### Tuning the density of states near the Fermi level of GaCo (CsCl type) by thickness of a film with (110) faces

Calculations with PBE in VASP are used to find the thickness of a film with (110) faces that gives GaCo (CsCl type) a density of states near the Fermi level of 1.00 states/eV per atom, with a tolerance of 0.02 states/eV per atom. Runs are available at 6.1, 8.2, 10.2 and 12.2 Å and at no intermediate or further settings.

The first run, at 12.2 Å, gives 0.60 states/eV per atom. With the first run at the edge of the range giving too low a value, the search could only move in one direction. 10.2 Å was therefore used next and gave 0.68 states/eV per atom.

The direction was right, but a larger step is needed. At 8.2 Å, the result is 0.81 states/eV per atom. The last step did not go far enough, although the direction was correct. The run at 6.1 Å gives 0.99 states/eV per atom. This is within the tolerance, so the search ends after four runs.